The aim is to find the biaxial strain in the (0001) plane at which Ge3N4 (P6_3/m) has a volume per atom of 12.751 Å³ to within 0.020 Å³, using PBE in GPAW. We can carry out calculations at -1, -0.5, 0, +0.5 and +1 %, and at no other settings.

The first run, at 0 %, gives 12.857 Å³. At this stage the value is too high. Given that stretching a crystal usually gives it more volume, the next setting is -0.5 %, at 12.759 Å³. This is close enough to 12.751 Å³, and the search ends after two runs.